# Which of the films with (11-20) faces that contain tin has the electron affinity we are after?

The task is to find, among 11 films with (11-20) faces that contain tin, a crystal whose electron affinity is 3.31 eV within 0.05 eV. We use r2SCAN in VASP and calculate one candidate after the other. For the geometry, we used structures that had already been relaxed with PBEsol. The table below lists the band gap for each candidate, taken from earlier calculations.

```
candidate           crystal structure                    film  band gap (eV)
SiGe4Sn(11-20)                   P3m1         8.2 Å, H-capped           1.26
Hg5Ge3Sn2S5(11-20)                  –  9 Å, Sn at the surface           0.76
SnC(11-20)                   wurtzite        10.7 Å, H-capped           2.22
NaSnN(11-20)                   P6_3mc                   8.3 Å           0.74
Si3Ge2Sn(11-20)                  P3m1         8.1 Å, H-capped           1.41
GeSnTeS(11-20)                    R3m                   8.3 Å           0.83
SnPbTe2(11-20)                   R-3m                   9.0 Å           0.83
SiGeSn2(11-20)                    R3m         8.5 Å, H-capped           0.99
SnPbSeS(11-20)                   P3m1                   4.1 Å           1.68
Sn2PbSe3(11-20)                 P-3m1                   4.2 Å           1.48
Ge2Sn(11-20)                    P-3m1         8.4 Å, H-capped           1.06
```

Earlier results tell us something useful here: among films with (11-20) faces that contain tin, the electron affinity is mostly smaller when the band gap is larger. The choice of candidates follows this trend.

First we calculate Sn2PbSe3(11-20) and obtain 3.40 eV.

The result is above the target. We therefore pick a crystal with a larger band gap, SnPbSeS(11-20) (1.68 eV), and get 3.36 eV.

We are within the tolerance now, so the search stops here with this crystal after two runs.